A crystal of required maximum zone-centre phonon frequency without LO shift, sought among crystals of space group Amm2

Candidates are drawn from 10 crystals of space group Amm2, and for each in turn the maximum zone-centre phonon frequency without LO shift is calculated with PBE+D3(BJ) in the unnamed code. The aim is a value of 1878 cm⁻¹, within 70 cm⁻¹. The volume per atom of each candidate is known from earlier calculations and is listed below.

```
candidate	volume per atom (Å³)
GaB5P3N3	12.769
ZnHgH3F	12.392
Au2ICl	26.704
AlB5P3N3	12.495
CdHgH3F	14.111
La2I3Cl3	31.426
CaHgH3F	14.477
InB5P3N3	13.209
Au2IBr	27.969
Au2IF	21.257
```

For crystals of space group Amm2, earlier calculations indicate that the maximum zone-centre phonon frequency without LO shift is mostly lower where the volume per atom is larger. The selection of candidates follows this trend. The search begins with Au2IF, which gives 258 cm⁻¹. The result falls short of the target. The next candidate is therefore ZnHgH3F, whose volume per atom is smaller at 12.392 Å³, and it yields 1872 cm⁻¹. With the target of 1878 cm⁻¹ met within the tolerance, the search ends here, after two runs, with this crystal.